At which strain along [010] under uniaxial stress does the effective hole mass of ZrHfO4 (Pc) come to 1.899 mₑ, within 0.009 mₑ? PBEsol calculations in SIESTA 5.4.2 were used to find out. No runs could be made outside the settings 0, +0.8, +1.6 and +2.4 %.

Run one was done at 0 % and gave 1.880 mₑ.
The initial setting was at one end of the range, and the result was too low. All remaining candidates lay on one side of it. The next run used +0.8 % and gave 1.905 mₑ.
The result met the target of 1.899 mₑ within the tolerance, so no further runs were made.